# Tuning the density of states near the Fermi level of Ca2FeClO3 (single layer) by biaxial strain in its plane

At what biaxial strain in its plane does Ca2FeClO3 (single layer) attain a density of states near the Fermi level of 0.33 states/eV per atom, to within 0.01 states/eV per atom? Calculations with PBE in VASP are used to answer this. Calculations are available only at the following settings: -2, -1, 0 and +1 %.

Starting at 0 %, one obtains 0.36 states/eV per atom. The value is too high. Since one run alone does not indicate the direction, a further calculation is performed at +1 %. It yields 0.32 states/eV per atom. The result lies within the tolerance, so the search is concluded.